This section searches 14 crystals of space group Cm for a minimum direct gap of 0.88 eV within 0.09 eV. Each candidate is calculated in turn with r2SCAN in VASP. Earlier calculations give the mean nearest-neighbour distance of each candidate, as the following table lists.

```
candidate    mean nearest-neighbour distance (Å)
Pb7Te3Se3S                                3.0386
Mg2GeSnO4                                 2.0312
Si5SnC6                                   1.8981
Al2Se2S                                   2.3256
Si11Sn                                    2.3571
In2Se2S                                   2.5394
Al3Ga2InN6                                1.9126
AlIn5N6                                   2.0681
YScB2N4                                   1.6612
Al3In2BN6                                 1.8225
NaLiY2Te4                                 3.0152
Zn3CdO4                                   1.9983
Zn2Cd2TeSe3                               2.5501
LuScC3N6                                  1.4076
```

For crystals of space group Cm, earlier results link a larger mean nearest-neighbour distance to a mostly smaller minimum direct gap, and the search relies on this link.

For the first candidate, LuScC3N6, the calculation yields 2.60 eV. This is too high, so we turn to a crystal with a larger mean nearest-neighbour distance: Al2Se2S, with 2.3256 Å, which gives 1.80 eV. Since the result is too high, the next candidate has a larger mean nearest-neighbour distance. We choose NaLiY2Te4 (3.0152 Å) and obtain 1.40 eV. The result is too high. A larger mean nearest-neighbour distance points to Pb7Te3Se3S, with 3.0386 Å, and the calculation gives 0.80 eV. This crystal meets the target of 0.88 eV, and the search stops.